## Which share of As replaced by P gives Ga5InSb3As3 (Cm) the right lattice parameter b

At which share of As replaced by P does Ga5InSb3As3 (Cm) reach a lattice parameter b of 4.226 Å, within 0.004 Å? We answer that by running PBE calculations in VASP 6.6.1. We can only run it at 0, 33.3, 66.7 and 100 %, so those are the settings to pick from.

At 100 %, the result is 4.198 Å. Too low on the first try, and that was at the end of the range, so there is nothing further in that direction. We go to 66.7 %, which comes out at 4.228 Å. So we're within the tolerance, and that ends the search. For the record, interpolation between the runs puts exactly 4.226 Å at about 68.9 %.